For Rb2AgSbCl6 (Fm-3m), I searched for the biaxial strain in the (111) plane that gives an in-plane stress of -0.827 GPa, within 0.080 GPa. The runs used r2SCAN in GPAW. The runs are limited to -2.4, -1.2, +1.2 and +2.4 %.

Starting at -1.2 %, I got -0.417 GPa. The current value is too high. The relevant fact here is that more stretching needs more tensile stress. Following it, the next setting is -2.4 %. That run gives -0.866 GPa. That is within the tolerance, so the search stops here.